Goal: an elastic constant C12 of 158.9 GPa, within 4.0 GPa. Candidates: 13 crystals of the CsCl type. Method: PBEsol in Quantum ESPRESSO, one candidate per run.

Earlier calculations provide the formation energy. The table shows it for each candidate.

| candidate | formation energy (eV/atom) |
|---|---|
| ZnAg | -0.0654 |
| VMo | -0.1304 |
| ZrCu | -0.1182 |
| MgRh | -0.3869 |
| FePd | 0.0879 |
| TiMo | -0.0411 |
| TaMo | -0.1922 |
| ScNi | -0.4962 |
| AlFe | -0.3344 |
| ScCd | -0.3325 |
| InPd | -0.5387 |
| RbBr | -1.8420 |
| TiZn | -0.2134 |

Earlier results for crystals of the CsCl type show that a higher formation energy mostly goes with a higher elastic constant C12. We use this to choose. The first candidate is TiZn. Its elastic constant C12 comes out as 120.8 GPa. The result is below the target. We pick a crystal with a higher formation energy. This is TiMo, at -0.0411 eV/atom. It gives 159.3 GPa. This is the crystal we were looking for.